**Finding the biaxial strain in the (0001) plane at which Ru4Si3Ge (R3) reached a chosen volume per atom**

For Ru4Si3Ge (R3), the biaxial strain in the (0001) plane was varied to bring the volume per atom to 13.394 Å³, within 0.010 Å³. Each run was a PBEsol calculation in ABINIT. Because runs were possible at 0, +0.5, +1 and +1.5 % only, the search was restricted to this set of settings.

A first run was made at +0.5 %. It gave 13.303 Å³. At this point the value was too low. From physics, stretching a crystal usually gives it more volume. Following this, +1.5 % was run next and gave 13.488 Å³.

The last two runs, joined by a straight line, pointed to about +0.99 %. Since the nearest available setting was +1 %, the run was made there. It gave 13.393 Å³. This result was close enough to the target of 13.394 Å³, and the search was stopped after three runs.